Sought is the strain along [100] under uniaxial stress at which Na3V6N11 (P4bm) has an effective electron mass of 1.53 mₑ (within 0.01 mₑ). Calculations with PBEsol in the unnamed plane-wave code are used for this. Runs may be carried out at -3, -2, -1 and 0 %, and at no other settings.

The first run is made at 0 %, and 1.41 mₑ is obtained. Too low a value was returned by the first run, made at an extreme setting. This left settings on a single side, of which −1 % was taken next. It gave 1.46 mₑ. A straight line through the last two runs reaches the target at about −2.4 %. The nearest available setting, −2 %, gives 1.53 mₑ. The target of 1.53 mₑ is met at −2 %, with 1.53 mₑ. Three runs were needed.